We want the thickness of a film with (11-20) faces at which TaNbN2 (P-6m2) has a density of states near the Fermi level of 0.37 states/eV per atom, within 0.02 states/eV per atom. The calculations for this are done with PBEsol in SIESTA. A different method, PBE, was used earlier to relax the crystal structures. The available settings are 4.5, 6, 7.4 and 8.9 Å, and runs can only be done at these values.

The first run, at 7.4 Å, gives 0.48 states/eV per atom. That is too high, and one run alone does not tell us which way to go, so we make a second run at 4.5 Å. It gives 0.73 states/eV per atom. Moving in this direction made things worse, so next we try 8.9 Å, on the other side, and get 0.37 states/eV per atom. Good, that lies within the tolerance of the target value. The search ends here.